**Candidates for a target transverse speed of sound among crystals of space group P-3m1**

Question: which of 16 crystals of space group P-3m1 has a transverse speed of sound of 2.67 km/s, within 0.10 km/s? The transverse speed of sound is calculated with PET-OMat-S in UPET 0.3.1, one candidate at a time.

For each candidate, the mean nearest-neighbour distance from earlier calculations is as follows.

| candidate | mean nearest-neighbour distance (Å) |
|---|---|
| CoCu | 2.460 |
| RuMoN2 | 2.155 |
| ZrRu2N3 | 2.140 |
| ZrHfNbN3 | 2.245 |
| Ta2VC3 | 2.176 |
| CoIr2Ru3 | 2.639 |
| VMo3N4 | 2.143 |
| Zr3CN2 | 2.300 |
| Zn2SnTe2Se | 2.876 |
| In3Co2Ni | 2.707 |
| InCu2Ag | 2.740 |
| MnFeTe2 | 2.650 |
| CdPb2Te3 | 3.179 |
| CoAgSn2 | 2.647 |
| MnFe2 | 2.435 |
| Ni2Bi3 | 2.751 |

In earlier results for crystals of space group P-3m1, mean nearest-neighbour distance and transverse speed of sound mostly move in opposite directions, with a larger mean nearest-neighbour distance corresponding to a lower transverse speed of sound. Candidates are chosen accordingly. Starting with Ta2VC3 gives 3.99 km/s. Above target, so the next choice is CoCu, with a larger mean nearest-neighbour distance of 2.460 Å. It yields 2.73 km/s. This meets the target within the tolerance, and the search among the crystals ends here.